We look among 13 crystals of space group C2/m for one with a Debye temperature of 169.51 K, within 10.00 K. The Debye temperature is calculated for one candidate at a time, with MACE-MPA-0 in MACE 0.3.16. The known mean atomic masses of the candidates are as follows.

```
candidate    mean atomic mass (u)
FeCoPt                        103
Hf4Al6AgAu                     98
GdAlO3                         46
ZrTiCo4Si4                     49
InCo2                          78
Mn2ZnNi4Ge                     60
W2Mo5                         121
Si5Ge                          36
Sc5In2N7                       39
CoPt                          127
Zn2Al5                         38
ScHf3Al2Ga2                    97
Sn3Pb4Te7                     148
```

In earlier results for crystals of space group C2/m, a lower Debye temperature mostly comes with a higher mean atomic mass. Candidates are chosen with this in mind.

A first calculation, for InCo2, gives 278.01 K. This is too high, so a crystal with a higher mean atomic mass is next: FeCoPt, with 103 u. It gives 339.22 K. FeCoPt breaks the rule of thumb. Its result lies further from the target. Other factors besides mean atomic mass matter. The search continues. Since the value is too high, we try Sn3Pb4Te7. Its mean atomic mass of 148 u is higher. The result is 171.49 K. This crystal matches the target of 169.51 K. No further candidates are needed.